A Debye temperature of 474.62 K, to within 20.00 K, is wanted from among 8 crystals of space group Pmm2. The Debye temperature is worked out in VASP with PBEsol, one crystal at a time. The mean atomic mass of each candidate is already known and is listed below.

| candidate | mean atomic mass (u) |
|---|---|
| VMoN2 | 44 |
| Ni3Ir | 92 |
| NbMoN2 | 54 |
| Al5InP6 | 36 |
| Zn4Te3Se | 90 |
| CoNi2Cu | 60 |
| Al4Sb2AsP | 57 |
| TaMoN2 | 76 |

Among crystals of space group Pmm2, a higher mean atomic mass has mostly gone with a lower Debye temperature in earlier results. The search uses this as a guide, within crystals of space group Pmm2.

The first candidate is Al4Sb2AsP, with a Debye temperature of 341.28 K.

That is too low, so next comes a crystal with a lower mean atomic mass: Al5InP6, at 36 u. It gives 467.17 K.

This is the crystal in question, and the search ends.